Screening of crystals of three elements for Young's modulus

Which of 12 crystals of three elements has a Young's modulus of 139.20 GPa, to within 6.00 GPa? To answer this, the Young's modulus is calculated for individual candidates in turn, using SevenNet-l3i5 in SevenNet. The table below lists the mean nearest-neighbour distance of each candidate, as known from earlier calculations.

| candidate | structure | mean nearest-neighbour distance (Å) |
|---|---|---|
| ZrZnP | P-62m | 2.611 |
| Al2Co3Rh3 | P-6m2 | 2.597 |
| TiNbO4 | Pmn2_1 | 2.005 |
| Si3GeSn2 | P3m1 | 2.495 |
| Sr4Sb2O | I4/mmm | 2.864 |
| CoAu2Rh | C2/m | 2.698 |
| YInN2 | I4_1/amd | 2.317 |
| NiPdGe | P-62m | 2.457 |
| TiVO4 | P-42_1m | 1.950 |
| Ni3AuSn2 | P6/mmm | 2.627 |
| LuCo4P2 | P4_2/mnm | 2.334 |
| Zn3PbS4 | Pm-3m | 2.695 |

Within crystals of three elements, earlier results show a lower Young's modulus for most of those with a larger mean nearest-neighbour distance. This serves as a guide in choosing among the candidates.

Starting with TiVO4, the calculation yields a Young's modulus of 215.05 GPa. With the result too high, a candidate with a larger mean nearest-neighbour distance is selected, namely YInN2 at 2.317 Å. It yields 201.77 GPa. Since the result exceeds the target, the next candidate should have a larger mean nearest-neighbour distance. This is Al2Co3Rh3 (2.597 Å), which gives 139.58 GPa. This is the crystal that was sought, and the search ends.